Task: among 14 crystals of space group Imma that contain oxygen, find one whose density is 5.9 g/cm³, within 0.1 g/cm³. The density comes from r2SCAN+rVV10 calculations in the unnamed code, done one at a time. The mean atomic mass is already known for every candidate:

| candidate | mean atomic mass (u) |
|---|---|
| LiBiTeO6 | 48.8 |
| LiWBiO6 | 55.1 |
| Al3O4 | 20.7 |
| SrZrO3 | 45.4 |
| ZnAlGaO4 | 32.3 |
| BaHfTi2O7 | 47.6 |
| ZnAlInO4 | 38.7 |
| LaYI2O2 | 85.6 |
| LiMoBiO6 | 45.3 |
| MgAlGaO4 | 26.4 |
| PbZrO3 | 69.3 |
| ScZnAlO4 | 28.8 |
| RbVCrO6 | 31.6 |
| MgZrO3 | 32.7 |

Earlier results for crystals of space group Imma that contain oxygen show that those with a higher mean atomic mass mostly have a higher density. This guides the choice of the next candidate. For a start, Al3O4 is taken. Its density is 3.6 g/cm³. The result is below the target. A crystal with a higher mean atomic mass is next, LiWBiO6 at 55.1 u, and it gives 5.8 g/cm³. This crystal meets the target, which ends the search after two runs.